**A target transverse speed of sound among crystals that contain nitrogen**

Among 11 crystals that contain nitrogen, we look for one with a transverse speed of sound of 2.66 km/s, to within 0.06 km/s. Candidates are calculated one after another with MACE-MPA-0 in MACE 0.3.16. Known in advance for every candidate: the mean atomic mass.

```
candidate,structure,mean atomic mass (u)
Sc3Ta3Al2N2,Amm2,76.0
Hf2VN3,I4/mmm,75.0
Ti2Nb3N5,R-3m,44.4
ZrHfTi4N6,Cm,45.4
Cr4Fe3RuN2,I4/mmm,50.5
Lu5YAl2N2,I4/mmm,104.6
Zr4HfCN4,R3m,61.1
Hf2TiWN4,P2/m,80.6
Ti3NbN4,Pmmm,36.6
Y3AlN4,R-3m,43.7
HfWCN,P3m1,97.1
```

The choice is guided by earlier results for crystals that contain nitrogen: in these, a higher mean atomic mass mostly comes with a lower transverse speed of sound.

The first candidate is ZrHfTi4N6. Its transverse speed of sound comes out at 4.26 km/s.

Since the value exceeds the target, we move to a higher mean atomic mass and take HfWCN, whose mean atomic mass is 97.1 u. The result is 2.43 km/s.

Since the value is below the target, we move to a lower mean atomic mass and take Hf2TiWN4, whose mean atomic mass is 80.6 u. The result is 2.91 km/s.

The search ends without a match. From the results so far and the rule that guided the search, the wanted crystal should have a mean atomic mass between 80.6 u and 97.1 u, but none of the untried candidates falls in that interval. The closest result was that of HfWCN, at 2.43 km/s.